## Search over uniaxial strain along x for a target volume per atom of MgO (rock salt)

The aim is a volume per atom of 9.42 Å³ for MgO (rock salt), within 0.03 Å³, and the uniaxial strain along x needed for it is determined by calculation (PBEsol, the unnamed code). Runs are possible at -2.66, -0.69, 0, +1.48 and +5.95 % and at no other settings.

A first run was made at +5.95 %, giving 9.92 Å³.

With the value so far being too high, the search is moved towards 0 %, because stretching a crystal usually gives it more volume. This run gives 9.36 Å³.

As the target is enclosed by the runs at 0 % and +5.95 %, the setting +1.48 % between them was chosen. It gave 9.50 Å³.

The target of 9.42 Å³ lies between the results for 0 % and +1.48 %, which are neighbouring settings, but neither result is within the tolerance. The closest result, 9.36 Å³, is obtained with 0 %. A straight line between the two results reaches the target at about +0.63 %.